This section determines the biaxial strain in the (0001) plane at which the volume per atom of GaIn3O6 (R3) reaches 12.28 Å³, within 0.02 Å³. The question is answered by calculations with PBE in VASP 6.6.1. Calculations can be performed only at the following settings: -2.4, -1.6, -0.8 and 0 %.

An initial calculation at −2.4 % yields 12.07 Å³. The result so far is too low. The relation that stretching a crystal usually gives it more volume determines the side on which the search continues, and the calculation at −1.6 % yields 12.18 Å³.

A straight line fitted to the last two values meets the target at approximately −0.87 %. The run at −0.8 %, the setting closest to this estimate, returns 12.28 Å³. The value falls within the accepted tolerance, which brings the search to an end after three runs.